# Matching a maximum zone-centre phonon frequency without LO shift specification within crystals of space group P-3m1 that contain ruthenium

This memo reports a search among 9 crystals of space group P-3m1 that contain ruthenium for one with a maximum zone-centre phonon frequency without LO shift of 347.78 cm⁻¹, to within 10.00 cm⁻¹. Candidates are calculated one after another with PBEsol using the unnamed plane-wave code.

From earlier calculations, the bulk modulus of each candidate is:

```
candidate,bulk modulus (GPa)
Zr2RuN3,294.60
NbAl2Ru3,238.38
Co2RuSi6,190.47
Ti2RuC2N,299.76
Al2CuRu3,227.17
Nb4Ru2CN,261.79
Ru3Si2,234.83
TiAl2Ru3,225.77
AlCu2Ru,180.99
```

For crystals of space group P-3m1 that contain ruthenium, earlier results link a higher bulk modulus to a higher maximum zone-centre phonon frequency without LO shift in most cases. The choice of candidates follows that trend.

Ru3Si2 was calculated first and gives 375.17 cm⁻¹. The value is above target. A lower bulk modulus should help, so Al2CuRu3 (bulk modulus 227.17 GPa) was run next and gives 351.89 cm⁻¹. Since this crystal fits, the search stops after two runs.